## Biaxial strain in the (0001) plane required for a target effective hole mass in GaSe (R3m)

Task: find the biaxial strain in the (0001) plane at which the effective hole mass of GaSe (R3m) reaches 0.283 mₑ, within 0.004 mₑ. Calculations with r2SCAN+D3(BJ) in GPAW answer this. The answer must come from runs at -1.2, 0, +1.2 and +2.4 %, since these are the only settings that can be computed.

The search begins at −1.2 %, with a result of 0.333 mₑ. The first run already used a setting at the end of the range, and its value came out too high. That leaves only the settings on one side of it, so the next run uses 0 %. It gives 0.309 mₑ. A straight-line estimate gives about +1.3 %. The nearest setting, +1.2 %, yields 0.281 mₑ. That meets the target within the tolerance. The search stops here after three runs.

For reference, the runs described above are tabulated below in chronological order.

| strain (%) | hole mass (mₑ) |
|---|---|
| −1.2 | 0.333 |
| 0 | 0.309 |
| 1.2 | 0.281 |